# Search over share of K replaced by Cs for a wanted density of KNaSe (half-Heusler)

The question was at which share of K replaced by Cs the density of KNaSe (half-Heusler) reaches 2.737 g/cm³, within 0.040 g/cm³. It was answered by calculations with PET-OMAD-S in UPET. The answer has to be looked for among 0, 25, 50, 75 and 100 %, since runs are possible at these settings only.

A first run was made at 0 % and gave 2.463 g/cm³. Since the first run already used an extreme setting and its value came out too low, the search could only continue in one direction. The next run was made at 25 %, which gave 2.727 g/cm³. This lies within the tolerance, and the search was stopped after two runs.